The question here is which biaxial strain in the (001) plane gives ZrHfO4 (P-4m2) a band gap of 3.81 eV, within 0.03 eV, and we settled it with PBEsol calculations in ABINIT 10.8.3. The available runs are restricted to -2, -1, 0, +1 and +2 %, and intermediate settings were not computed.

We started at -1 %, which gives 4.28 eV.

As the result is too high and the direction is not yet known, a second run at 0 % followed, giving 4.23 eV.

That step went the right way but not far enough, so we moved further to +1 %, which gives 4.02 eV.

A straight line through the last two runs reaches the target at about +2.0 %. The nearest available setting is +2 %, which gives 3.81 eV.

The target, 3.81 eV, is thus reached within the tolerance after four runs, and the search ends.